At which strain along [100] under uniaxial stress does the density of Co3Pd (Imm2) reach 10.178 g/cm³, within 0.007 g/cm³? Calculations with PBEsol in VASP answer this. Calculations are available only at the following settings: -3, -2, -1 and 0 %.

A first calculation at -1 % yields 10.217 g/cm³. The value so far is too high. Since stretching a crystal usually lowers its density, the next run moves to 0 %, which gives 10.174 g/cm³. With this value inside the tolerance, no further runs are needed.